At which biaxial strain in the (0001) plane does the volume per atom of Co5Cu (P-6m2) come to 11.053 Å³, within 0.040 Å³? I answered this with MEAM calculations in LAMMPS. The available settings are -3, -1.5, 0, +1.5 and +3 %. No runs are possible between or beyond these values.

I started at −3 %, which gave 10.832 Å³. The value so far is too low. Since stretching a crystal usually gives it more volume, I moved to 0 %, which gave 11.222 Å³.

Following a straight line through the last two runs leads to about −1.3 %. The nearest available setting, −1.5 %, gave 11.027 Å³. Since this lies within the tolerance, no further runs were needed. The search took three runs in total.